For Ga2SeS (P-6m2), the goal is a mean nearest-neighbour distance of 2.3687 Å within 0.0010 Å, and r2SCAN+rVV10 calculations in the unnamed code are used to find the pressure that achieves it. Runs were possible at 0, 1, 2 and 3 GPa and at no other settings, which limits the question to these points.

Starting at 2 GPa, the calculation returns 2.3760 Å. The value so far was too high. Because pressure usually brings the atoms closer together, the next run used 3 GPa, which gave 2.3684 Å.

This lies within the tolerance, so the search ends here. Interpolated between the calculated settings, the point giving exactly 2.3687 Å lies at about 2.96 GPa.